There are 14 candidates, all crystals of space group I4_1md. The goal is a formation energy of -0.6619 eV/atom, with a tolerance of 0.0800 eV/atom. Calculations use PBEsol in VASP, one crystal at a time. Known values of the mean nearest-neighbour distance, from earlier calculations, are as follows:

\begin{tabular}{lr}
\hline
candidate & mean nearest-neighbour distance (Å) \\
\hline
TaWO4 & 1.9903 \\
BaPdTe & 2.9439 \\
TaCrO4 & 1.9427 \\
VSiO4 & 1.7802 \\
YRhAs & 2.6037 \\
V2SO2 & 1.9483 \\
ZrRuO4 & 1.9823 \\
SnSiO4 & 1.8126 \\
IrSnO4 & 1.9979 \\
LaAlSi & 2.7033 \\
BaInSb & 3.1553 \\
NbCrO4 & 1.9271 \\
TaMoO4 & 1.9821 \\
In2Te3 & 2.7626 \\
\hline
\end{tabular}

Earlier results for crystals of space group I4_1md show a trend. Those with a larger mean nearest-neighbour distance mostly have a higher formation energy. This guides the choice.

TaCrO4 is calculated first. It gives -2.5468 eV/atom. The result falls short of the target. So the search moves to a larger mean nearest-neighbour distance, picking BaPdTe (2.9439 Å). The result is -1.1984 eV/atom. The value lies below the target. A candidate with a larger mean nearest-neighbour distance is needed. BaInSb, at 3.1553 Å, gives -0.6109 eV/atom. This crystal meets the target of -0.6619 eV/atom. The search stops.